Among 9 crystals that contain niobium, which reaches an extinction coefficient at 589 nm of 2.8 to within 0.1? VASP calculations with PBEsol, one candidate at a time, will tell. The candidates and their band gaps, as obtained in earlier calculations:

| candidate | band gap (eV) |
|---|---|
| Ba2NbSnO6 (Fm-3m) | 0.0 |
| Ti3NbAl12 (Im-3m) | 0.0 |
| NaNbO3 (P4mm) | 1.7 |
| Zr2TiNbN2 (Amm2) | 0.0 |
| NbTlF8 (Amm2) | 1.7 |
| Lu2NbVO8 (C2) | 2.6 |
| Rb2KNb3O9 (P3m1) | 2.3 |
| AgNbO3 (P4mm) | 1.4 |
| NbPbO3 (cubic perovskite) | 0.0 |

The band gap serves as a guide here, since earlier results for crystals that contain niobium show that a larger band gap mostly comes with a lower extinction coefficient at 589 nm.

We start with Lu2NbVO8 and obtain 0.0.

The result is below the target. We move to a smaller band gap and take Ti3NbAl12 (0.0 eV), which gives 2.7.

That is the crystal sought. Search complete after two runs.